The aim was to find which of 9 crystals of three elements had a maximum zone-centre phonon frequency without LO shift of 795 cm⁻¹, within 20 cm⁻¹. The maximum zone-centre phonon frequency without LO shift was calculated for one candidate at a time with r2SCAN in GPAW. For reference, the candidates' volumes per atom from earlier calculations were as follows.

| candidate | volume per atom (Å³) |
|---|---|
| ZrCoAs (half-Heusler) | 16.30 |
| NaZnAs (P4/nmm) | 20.18 |
| B3AsP2 (I-4m2) | 12.32 |
| Li2IBr (P4/mmm) | 24.30 |
| TiCoBi (half-Heusler) | 17.87 |
| Pb2TeSe (P3m1) | 40.06 |
| LiCdPd2 (Heusler) | 15.49 |
| Al2CoRu (P4/mmm) | 12.43 |
| TaSiC2 (P-4m2) | 12.38 |

The search drew on earlier results for crystals of three elements, in which a larger volume per atom mostly coincided with a lower maximum zone-centre phonon frequency without LO shift. For Al2CoRu, the first candidate, the result was 393 cm⁻¹. Too low. A smaller volume per atom was sought, and B3AsP2, at 12.32 Å³, gave 794 cm⁻¹. With this result inside the tolerance, the crystal was identified and no further candidates were examined. The search used two runs.